The question: which of 16 crystals that contain cadmium has a longitudinal speed of sound of 3.7 km/s, within 0.1 km/s? We calculate the longitudinal speed of sound with PBEsol in VASP, one candidate at a time.

The table lists the volume per atom of each candidate, as known from earlier calculations.

```
candidate          structure  volume per atom (Å³)
LiLaCdAs2               Pmmm                 21.14
CsCdCl3     cubic perovskite                 28.26
CdSe               rock salt                 22.37
CdCN2                  I-42d                 16.75
BaCd2Sb2               P-3m1                 31.60
Cd3Au             Cu3Au type                 19.18
MgZn2CdTe4                Pm                 30.80
Zn3CdTeS3               P3m1                 22.69
BaCd3F8                Pm-3m                 14.51
GaIn3Cd2O8              R-3m                 13.30
Cd2AsP3                   C2                 22.39
CdAsP             I2_12_12_1                 23.13
MgCdHgTe3               P3m1                 34.06
CdHg2Te3               I-4m2                 34.51
In2CdS4               spinel                 22.85
CdTe             zinc blende                 34.22
```

Earlier results give a guide for crystals that contain cadmium: when the volume per atom is larger, the longitudinal speed of sound is mostly lower. We begin with Zn3CdTeS3, which gives 4.5 km/s. Too high, so we move to a larger volume per atom and try MgZn2CdTe4 (30.80 Å³), which gives 3.5 km/s. The last two results, joined by a straight line, suggest a volume per atom of about 29.18 Å³. Nearest among the rest is CsCdCl3 with 28.26 Å³, and it comes out at 3.7 km/s. That is within the tolerance, so the search is over.